We ask at which strain along [010] under uniaxial stress the band gap of Mo4Te6SeS (Pm) reaches 0.485 eV, within 0.006 eV. r2SCAN+D3(BJ) calculations in VASP answer this. Calculations are available only at -1, -0.5, 0, +0.5 and +1 %.

Run one uses 0 % and gives 0.456 eV. This is too low. One run does not show which way to go. A second run at +1 % gives 0.395 eV. The last two runs suggest, by a straight line, about -0.48 %. The closest setting we can use is -0.5 %. It yields 0.488 eV. This is within the tolerance of the target, so the search stops.